# Crystals of 5 elements with a specified bulk modulus

Problem: which of 17 crystals of 5 elements has a bulk modulus of 20.14 GPa within 5.00 GPa? The bulk modulus is calculated one candidate at a time with PET-OMat-S in UPET.

The table lists the volume per atom of each candidate as obtained in earlier calculations.

```json
[
  {"candidate": "ZnCu2SnTe3S", "structure": "P1", "volume per atom (Å³)": 26.9},
  {"candidate": "AlGa5Sb3As2P", "structure": "Pm", "volume per atom (Å³)": 26.3},
  {"candidate": "Zn3SiGe2C3S3", "structure": "P31m", "volume per atom (Å³)": 15.1},
  {"candidate": "Ti4Ni4PtSi2Ge", "structure": "Pm", "volume per atom (Å³)": 13.9},
  {"candidate": "MnCu2SnSe2S2", "structure": "Fmm2", "volume per atom (Å³)": 22.3},
  {"candidate": "Mn2Fe2Co10NiPd", "structure": "I4/mmm", "volume per atom (Å³)": 11.4},
  {"candidate": "AlGaIn2Sb2As2", "structure": "P1", "volume per atom (Å³)": 29.8},
  {"candidate": "Zn2Cd2TeSeS2", "structure": "Amm2", "volume per atom (Å³)": 26.2},
  {"candidate": "Cs2SnPbI3Cl3", "structure": "Pmmm", "volume per atom (Å³)": 44.3},
  {"candidate": "Al2GaIn5Sb2P6", "structure": "Fmm2", "volume per atom (Å³)": 26.3},
  {"candidate": "Mn2FeCoNi10Pd2", "structure": "I4/mmm", "volume per atom (Å³)": 11.8},
  {"candidate": "AlGa10InSb8As4", "structure": "P1", "volume per atom (Å³)": 28.3},
  {"candidate": "Si3Ge2SnPb2C4", "structure": "P1", "volume per atom (Å³)": 17.7},
  {"candidate": "Ta2Nb2SbAs4P3", "structure": "Cm", "volume per atom (Å³)": 18.2},
  {"candidate": "NiPd2PtSi3Ge", "structure": "Pm", "volume per atom (Å³)": 14.8},
  {"candidate": "Sr2CaMgCu4As4", "structure": "C2/m", "volume per atom (Å³)": 20.6},
  {"candidate": "InTlCu2Se2S2", "structure": "C2", "volume per atom (Å³)": 24.1}
]
```

Earlier results for crystals of 5 elements show that those with a larger volume per atom mostly have a lower bulk modulus. This guides the choice of the next candidate.

The first candidate is ZnCu2SnTe3S, with a bulk modulus of 49.69 GPa. The result exceeds the target. The next candidate has a larger volume per atom: AlGa10InSb8As4 (28.3 Å³), giving 47.12 GPa. Since the value lies above the target, AlGaIn2Sb2As2 is chosen for its larger volume per atom of 29.8 Å³. It yields 45.91 GPa. The value is above the target, which calls for a larger volume per atom. Cs2SnPbI3Cl3, at 44.3 Å³, gives 17.70 GPa. This crystal is the one sought, and the search ends after four runs.